Films that contain indium with a desired electron affinity

Using VASP 6.6.1 with HSEsol, we screen 9 films that contain indium one by one for an electron affinity of 4.21 eV within 0.03 eV. The underlying crystal structures were obtained by relaxation with PBE. Previously calculated band gaps of the candidates are given below.

```json
[
  {"candidate": "LaInCu2O4(11-20)", "crystal structure": "–", "film": "8 Å, In at the surface", "band gap (eV)": 2.71},
  {"candidate": "InSb(110)", "crystal structure": "zinc blende", "film": "18.8 Å", "band gap (eV)": 0.73},
  {"candidate": "InCuO2(11-20)", "crystal structure": "P6_3/mmc", "film": "8.4 Å", "band gap (eV)": 1.43},
  {"candidate": "In2AsP(11-20)", "crystal structure": "R3m", "film": "8.6 Å", "band gap (eV)": 1.60},
  {"candidate": "Al2InAs3(010)", "crystal structure": "Imm2", "film": "12.4 Å", "band gap (eV)": 1.50},
  {"candidate": "InP(110)", "crystal structure": "zinc blende", "film": "8.4 Å", "band gap (eV)": 1.90},
  {"candidate": "InN(11-20)", "crystal structure": "wurtzite", "film": "5.4 Å", "band gap (eV)": 1.17},
  {"candidate": "YSc3In3Bi2N9(010)", "crystal structure": "–", "film": "7 Å, Bi at the surface", "band gap (eV)": 1.25},
  {"candidate": "GaIn2As3(11-20)", "crystal structure": "P3m1", "film": "10.7 Å", "band gap (eV)": 1.23}
]
```

For films that contain indium, earlier results link a larger band gap mostly to a smaller electron affinity. This guides the selection. InCuO2(11-20) is tried first, with an electron affinity of 4.11 eV. To raise the result, the next candidate has a smaller band gap: YSc3In3Bi2N9(010) at 1.25 eV, yielding 2.91 eV. The step to YSc3In3Bi2N9(010) went the wrong way, showing that the band gap is not all that counts. We continue. Since the value lies below the target, we turn to InSb(110), whose band gap is smaller at 0.73 eV. It gives 4.21 eV. With this result, the crystal matching 4.21 eV is found.